**Biaxial strain in the (100) plane needed for a given volume per atom in FeSeS (Pmn2_1)**

Target: a volume per atom of 14.26 Å³ ± 0.05 Å³ for FeSeS (Pmn2_1). Setting varied: biaxial strain in the (100) plane. Method: PBEsol, run in GPAW. Only the settings -2.4, -1.2, 0, +1.2 and +2.4 % are available for runs.

At −2.4 % the first run gives 14.04 Å³. The result so far is too low. As stretching a crystal usually gives it more volume, the search moves to 0 %, which yields 14.53 Å³.

A straight line through the last two runs reaches the target at about −1.3 %. The nearest available setting is −1.2 %, which gives 14.28 Å³. The target 14.26 Å³ is met within the tolerance, and the search ends.